Objective: find the strain along [001] under uniaxial stress at which the density of SnPbO2 (P4mm) reaches 7.91 g/cm³, within 0.01 g/cm³. Method: PBE+D3(BJ) calculations in VASP. Calculations can be carried out for -2, -1, 0, +1 and +2 % only, and at no other setting.

At 0 %, the first result is 7.97 g/cm³. Value so far: too high. Known behaviour: stretching a crystal usually lowers its density. Next setting: +1 %, result 7.90 g/cm³. This is within tolerance of the target, and the search ends. Interpolated between runs, the value would be exactly 7.91 g/cm³ at roughly +0.86 %.